### AlN (zinc blende): setting the longitudinal speed of sound by adjusting the share of Al replaced by In

The question was at which share of Al replaced by In the longitudinal speed of sound of AlN (zinc blende) reaches 8.092 km/s, to within 0.300 km/s. I've tried to answer it with optB88-vdW calculations in SIESTA 5.4.2. The set-up only allows runs at 0, 25, 50, 75 and 100 %, so I can't check any intermediate values.

The first run, at 100 %, gave 5.137 km/s. The first run used a setting at one end of the range, and its result was too low. That leaves only the settings on one side, so I tried 50 % next, which gave 6.822 km/s. The change was in the right direction, only too small. The next run, further on at 25 %, gave 8.216 km/s. That falls within the tolerance, so no further runs were needed. Interpolating between the runs, exactly 8.092 km/s would be reached at about 27.2 %.

Below is a summary of each run mentioned above, kept in the order I ran them.

| share replaced (%) | longitudinal speed of sound (km/s) |
|---|---|
| 100 | 5.137 |
| 50 | 6.822 |
| 25 | 8.216 |